Task for InSe (R3m): tune the strain along [1-100] under uniaxial stress until the minimum direct gap hits 1.66 eV, within 0.01 eV. All runs use TASK in VASP. Before these calculations, another method, HSE06+D3, relaxes the crystal structures. The setup allows runs at -3, -2, -1 and 0 % and at no other settings.

First run at 0 %: 1.61 eV. The first run sits at an end of the available settings and comes out too low. That leaves settings on one side only. Next is -1 %, which gives 1.66 eV. The value is close enough to 1.66 eV, so the search closes after two runs.